Target: a maximum zone-centre phonon frequency without LO shift of 816.7 cm⁻¹ for Ba2YNbO6 (Fm-3m), within 0.9 cm⁻¹. The setting varied is strain along [111] under uniaxial stress, and each run uses PBEsol in the unnamed plane-wave code. Runs can be performed only at -4.5, -3, -1.5 and 0 %.

A first run at 0 % yields 805.1 cm⁻¹. An extreme setting was tried first and gave too low a value. The remaining options all lie on one side, so -3 % comes next: 817.1 cm⁻¹. This is within the tolerance, so the search ends. Interpolation between the runs puts exactly 816.7 cm⁻¹ at about -2.90 %.